### Which biaxial strain in the (001) plane gives WB4 (Immm) the wanted mean nearest-neighbour distance

The target is a mean nearest-neighbour distance of 1.9046 Å for WB4 (Immm), within 0.0020 Å, and the setting to find is the biaxial strain in the (001) plane. The runs used MACE-MPA-0 in MACE. The available settings for runs are -1.5, -0.75, 0, +0.75 and +1.5 %, and no others.

Run one, at +1.5 %: 1.8838 Å. With the first run at the limit of the range giving a value that was too low, every remaining setting lies on one side of it. Next in line was +0.75 %, which gave 1.8916 Å. Drawing a straight line through the last two results puts the target near −0.50 %. I ran the nearest setting, −0.75 %, and got 1.9089 Å. The target lies between the results at −0.75 % and +0.75 %, so the next run is at 0 %, between them. It gives 1.8999 Å. Between the neighbouring settings −0.75 % and 0 %, the result crosses 1.9046 Å, but neither one is within the tolerance. So no available setting meets the target. The closest result is 1.9089 Å, from −0.75 %. Linear interpolation puts 1.9046 Å at about −0.39 %.